Using RPBE in VASP, I searched for the strain along [001] under uniaxial stress at which SrFeCO2 (P4/mmm) has a maximum atomic spin moment of 2.36 μB, to within 0.01 μB. The available runs cover -0.75, 0, +0.75 and +1.5 % and nothing in between.

My first calculation is at 0 %. It gives 2.27 μB. The value is too low. With a single run I cannot tell the direction, so I make a second run at -0.75 %, which gives 2.22 μB. From a straight line through the last two runs I expect the target near +1.35 %, so I go to +1.5 %, the closest available. The result is 2.36 μB. That is close enough, so no further runs were needed.